To find which of 10 crystals that contain tin reaches a band gap of 0.78 eV within 0.08 eV, the candidates are calculated in turn with LDA in CP2K 2026.2. The crystal structures used here were relaxed beforehand with PBE.

Each candidate's mean atomic mass is already known. The table below lists these values.

```
candidate    structure  mean atomic mass (u)
Hg2Sn2TeSe3       Pmmm                   125
Mn3Fe3Sn2        P-6m2                    71
SiGeSn2             Cm                    85
Mg2SnO4         spinel                    33
Si2GeSnO8         Cmm2                    31
TiV3SnC3          P3m1                    44
GeSnN2            Ima2                    55
Si3GeSn2          P3m1                    66
SnSiO4            Immm                    35
Cd2GeSnO6           R3                    51
```

Earlier results for crystals that contain tin show that those with a higher mean atomic mass mostly have a smaller band gap. The next candidate is chosen with this in mind.

The search begins with Si2GeSnO8, which gives 1.89 eV. Because the value is too high, the search turns to Mn3Fe3Sn2, which has a higher mean atomic mass (71 u). The calculation gives 0.00 eV. By a straight line through the two latest results, the target lies near a mean atomic mass of 54 u. So next is GeSnN2, at 55 u: 0.79 eV. That meets the target of 0.78 eV within the tolerance, and the search stops after three runs.